The exercise asked at which biaxial strain in the (100) plane the volume per atom of Fe2CoPd5 (P4/mmm) reached 13.24 Å³, within 0.02 Å³. Calculations with PBEsol in VASP 6.6.1 were used to answer it. The available settings were -1.5, -0.75, 0, +0.75 and +1.5 %, and no calculations were made between or beyond them.

At 0 %, the first calculation gave 13.46 Å³. Given a value that was too high, and given that stretching a crystal usually gives it more volume, the search moved to −0.75 %. The calculation returned 13.34 Å³. Treating the last two results as lying on a straight line gave an estimate of about −1.37 %, so the next run was made at −1.5 %, yielding 13.24 Å³. This fell within the tolerance, so the search was complete after three runs.